Looking for the strain along [11-20] under uniaxial stress that gives Cd5Te4S (R3m) a uniaxial stress of 0.3 GPa (within 0.1 GPa). Using PET-OMat-S in UPET 0.3.1. We can compute at -1.6, -0.8, +0.8 and +1.6 % and at no other settings.

Started at -1.6 %. Result: -0.6 GPa.

-0.8 % is next, because more stretching needs more tensile stress and the value so far is too low. It gives -0.3 GPa.

A line through the last two points hits the target near +0.80 %. Closest option is +0.8 %. Got 0.3 GPa.

This meets the target of 0.3 GPa. Done after three runs.